For SiC (wurtzite), we search for the isotropic strain that gives a shortest interatomic distance of 1.904 Å within 0.003 Å. The calculations use PBEsol in the unnamed code. Only the settings 0, +0.6, +1.2, +1.8, +2.4 and +3 % are open to calculation.

Our first run uses 0 % and returns 1.883 Å.

The value so far is too low. Since stretching the lattice lengthens the bonds, the next run moves to +1.8 %, which gives 1.917 Å.

A straight line through the two latest results crosses the target near +1.11 %. We therefore calculate at +1.2 %, the nearest setting, and get 1.906 Å.

This is close enough to the target of 1.904 Å, which ends the search after three runs.

The following table gathers all runs from this section in the order of their execution.

```
strain (%)	shortest distance (Å)
0	1.883
1.8	1.917
1.2	1.906
```